At which share of Nb replaced by Mo does NbAs (I4_1md) attain a lattice parameter c of 11.575 Å, within a tolerance of 0.005 Å? Calculations with PBEsol in Quantum ESPRESSO are used to answer this. Calculations are available only at the following settings: 0, 5.56, 10 and 25 %.

At 25 %, the starting point, the calculation returns 11.435 Å. At the extreme setting used first, the computed value is too low. The remaining settings lie on a single side, and 10 % is taken next. It gives 11.539 Å. The straight line through the two latest results crosses the target at about 4.8 %. Accordingly, the next run is made at 5.56 %, the closest available setting. It gives 11.573 Å. This is sufficiently close to 11.575 Å, and the search concludes at this point.